# Screening crystals of two elements by minimum direct gap

Calculations with HSE06 in VASP 6.6.1 are run on one candidate at a time to find which of 14 crystals of two elements has a minimum direct gap of 2.283 eV, within 0.100 eV. The geometries come from an earlier relaxation with r2SCAN and were kept as they were for the present calculations.

For every candidate, the mean atomic mass is known in advance and is listed in the following table.

| candidate | structure | mean atomic mass (u) |
|---|---|---|
| CuCl | zinc blende | 49 |
| BP | R-3m | 21 |
| WO3 | P4/nmm | 58 |
| ZnTe | wurtzite | 96 |
| PbSe | rock salt | 143 |
| ScN | zinc blende | 29 |
| GeC | wurtzite | 42 |
| ZnP2 | Pna2_1 | 42 |
| GaP | P4_2/mnm | 50 |
| Rb2O | antifluorite | 62 |
| CoAs2 | P2_1/c | 70 |
| AlAs | P4_2/mnm | 51 |
| Mg2Pb | antifluorite | 85 |
| Si11Ge | P3m1 | 32 |

Among crystals of two elements, earlier results indicate that a higher mean atomic mass mostly goes with a smaller minimum direct gap, so the search was steered by the mean atomic mass of each candidate.

1. A first calculation, for BP, returns 3.349 eV.
2. Since the value lies above the target, the search moves to a higher mean atomic mass and takes AlAs (51 u), which yields 2.308 eV.

This crystal is the one that was looked for, and the search stopped here.